## Setting the biaxial strain in the (100) plane for a given volume per atom of SiGeO4 (Cmmm)

For SiGeO4 (Cmmm), the biaxial strain in the (100) plane is to be found at which the volume per atom comes to 8.98 Å³, with a tolerance of 0.03 Å³. The runs are done with RPBE in GPAW. The runs are restricted to -2, -1, 0, +1 and +2 %.

At 0 %, a value of 9.12 Å³ is found in the first run.
It is known that stretching a crystal usually gives it more volume. With the current value too high, the search was therefore moved to -1 %, which gave 8.97 Å³.
The result lies close enough to the target, and no further runs are needed. In total, two runs were made.
Interpolation between the runs places exactly 8.98 Å³ at about -0.93 %.